ZnGeN2 (R3m) with the pressure varied to match a required lattice parameter a

We wanted to find the pressure at which the lattice parameter a of ZnGeN2 (R3m) came to 3.18 Å, within 0.01 Å, and answered this with PBEsol calculations in VASP. Runs could be carried out only at 0, 5, 10 and 15 GPa, so the search was restricted to these settings.

Starting at 15 GPa, we found 3.10 Å. At this stage the value was too low. It is known that pressure usually shortens the lattice parameters. The search therefore continued with 5 GPa, and the result was 3.15 Å. The linear estimate from the last two runs was about −1.0 GPa. The closest setting available was 0 GPa, and it gave 3.18 Å. This fell within the tolerance, so the search was complete after three runs.